The aim is the biaxial strain in the (001) plane at which PdBi (Cmc2_1) has a density of 11.81 g/cm³ (tolerance 0.01 g/cm³). Runs were done with PBE in VASP. Only -0.5, 0, +0.5 and +1 % can be run, and nothing in between.

The initial calculation at 0 % gives 11.91 g/cm³.

The last value is too high, and stretching a crystal usually lowers its density. The next setting is therefore +0.5 %, with a result of 11.87 g/cm³.

From a linear estimate the target lies at about +1.25 %, so next is +1 %, the closest available. It gives 11.81 g/cm³.

The target was 11.81 g/cm³, and this result is within the tolerance, which ends the search.

Below is the complete record of runs, in chronological order.

| strain (%) | density (g/cm³) |
|---|---|
| 0 | 11.91 |
| 0.5 | 11.87 |
| 1 | 11.81 |